The question considered here is at which biaxial strain in the (0001) plane the density of BN (P-6m2) reaches 2.305 g/cm³, to within 0.007 g/cm³. It is answered by calculations with r2SCAN+rVV10 in VASP 6.6.1. Calculations can be performed only at the following settings: -1, 0, +1 and +2 %.

At 0 %, the starting point, the result is 2.357 g/cm³. The value obtained so far is too high. Since stretching a crystal usually lowers its density, the next run is made at +1 %, which gives 2.309 g/cm³. This result agrees with the target of 2.305 g/cm³ within the tolerance, and the search ends after two runs.